Target for V2H (C222): a volume per atom of 9.774 Å³, within 0.010 Å³. I change the biaxial strain in the (100) plane and calculate each setting with PBE in VASP 6.6.1. I can only run the calculations at -2.4, -1.6, -0.8 and 0 %.

At 0 % the result is 9.851 Å³. The current value is too high, and stretching a crystal usually gives it more volume. That points me to −1.6 %, which came out at 9.687 Å³.

The last two runs, joined by a straight line, point to about −0.75 %. The closest I can take is −0.8 %, which gives 9.770 Å³. Close enough to 9.774 Å³. Search done.

All runs from this entry, in the order I carried them out, are in the table below.

```
strain (%)  volume per atom (Å³)
0                          9.851
−1.6                       9.687
−0.8                       9.770
```